For HfC (rock salt), the share of Hf replaced by Nb is to be found at which the lattice parameter b equals 3.1946 Å within 0.0080 Å. Runs are made with PBEsol in Quantum ESPRESSO 7.5. Calculations are available only at the settings 0, 33.3, 66.7 and 100 %.

The initial run is carried out at 33.3 % and gives 3.2197 Å.

As the result is too high and a single run does not indicate the direction, a second calculation is performed at 66.7 %, yielding 3.1785 Å.

Although the target of 3.1946 Å lies between the results for the adjacent settings 33.3 % and 66.7 %, both results are outside the tolerance, and the search is closed without a match. The closest value, 3.1785 Å, is obtained at 66.7 %. Interpolating linearly between the two results gives about 54 % for the target.